The question here is which of 13 crystals of three elements has a minimum optical phonon frequency of 60 cm⁻¹, to within 7 cm⁻¹. I calculated the minimum optical phonon frequency of the candidates one after another with GFN1-xTB, using tblite 0.8.0. The mean atomic mass of each candidate is already known and is listed in the table below.

```
candidate  structure  mean atomic mass (u)
Si5Sn2C           Pm                 48.73
Si5SnC4          R3m                 30.72
Si3Ge2Sn        Imm2                 58.04
In7AsP6           Cm                 76.04
GaAlAs2        P-4m2                 61.64
B3AsN2          C2/m                 22.56
B5As2N3         Imm2                 24.59
TaSi4C5           Cm                 35.33
WMoSe4          Pmmn                 99.28
Ag2BrCl       P4/nmm                 82.77
Si7Ge2Sn7       P3m1                 73.30
AlInP2         P-4m2                 50.94
B4PN3          P-43m                 14.53
```

For crystals of three elements, previous results indicate that the minimum optical phonon frequency is mostly lower when the mean atomic mass is higher. This guided my selection.

1. The first candidate was Si5Sn2C, for which I obtained a minimum optical phonon frequency of 14 cm⁻¹.
2. This is too low, so I turned to a crystal with a lower mean atomic mass: TaSi4C5, whose mean atomic mass is 35.33 u. It gave 55 cm⁻¹.

This crystal is therefore the one I was looking for.